Selecting from crystals that contain nickel by density

We search 10 crystals that contain nickel for one with a density of 8.24 g/cm³ (to within 0.20 g/cm³), calculating candidates one by one with SevenNet-0 in SevenNet 0.13.0. For all candidates, the mean atomic mass is known in advance:

| candidate | structure | mean atomic mass (u) |
|---|---|---|
| FeNiO2 | P3m1 | 36.6 |
| Ga2Ni2N | P4/mmm | 54.2 |
| Mn3Ni2PtSb3 | P3m1 | 93.6 |
| Al4Ni3Rh | P4/mmm | 48.4 |
| NiAuSn | I4/mmm | 124.8 |
| FeNi3 | C2/m | 58.0 |
| NbNiSi | half-Heusler | 59.9 |
| Ni3Sn4 | C2/m | 93.0 |
| NiHgPb4 | I422 | 181.3 |
| Fe3Ni2 | C2/m | 57.0 |

Earlier results for crystals that contain nickel show that those with a higher mean atomic mass mostly have a higher density, which guides our choice among them.

Our first calculation, for Al4Ni3Rh, yields 6.45 g/cm³. Since the value falls short, we try Ni3Sn4, whose mean atomic mass is higher at 93.0 u. It gives 8.44 g/cm³. This is the crystal we were after, which completes the search.